Screening crystals that contain aluminium by minimum direct gap

Using PBE in Quantum ESPRESSO, we calculate the minimum direct gap of 15 crystals that contain aluminium one at a time until one lies within 0.1 eV of 3.1 eV.

For each candidate the mean nearest-neighbour distance is already known from previous calculations, as shown below.

| candidate | structure | mean nearest-neighbour distance (Å) |
|---|---|---|
| AlGa2As2P | I-4m2 | 2.4395 |
| NbAlSi2O8 | I-4m2 | 1.6917 |
| Al2GaInP4 | Cm | 2.3974 |
| ScAlAs2 | P-4m2 | 2.5400 |
| LaLuAl2O6 | Imm2 | 1.9860 |
| Al2CdS4 | spinel | 2.4596 |
| ScAlAg2O4 | P-6m2 | 2.0584 |
| K2AlAgCl6 | Fm-3m | 2.6351 |
| AlIn3N4 | Pm-3m | 2.2912 |
| Al3Ga2As5 | R3m | 2.4834 |
| NbAlO4 | I4_1/a | 1.8333 |
| AlGaO3 | R-3c | 1.8606 |
| AlGaO3 | R3c | 1.9022 |
| Al5As4P | R3m | 2.4502 |
| GaAlN2 | P-6m2 | 1.9189 |

Among crystals that contain aluminium, a larger mean nearest-neighbour distance has mostly gone with a smaller minimum direct gap in earlier results. The search uses this to choose candidates.

Starting with AlGa2As2P, we get 1.1 eV.

The result falls short of the target. We pick a crystal with a smaller mean nearest-neighbour distance, AlGaO3 (R-3c) at 1.8606 Å, and obtain 2.9 eV.

A straight line through the last two results puts the target at a mean nearest-neighbour distance of about 1.7963 Å. Of those left, NbAlO4 comes nearest (1.8333 Å), and it gives 3.1 eV.

This is the crystal the search was looking for.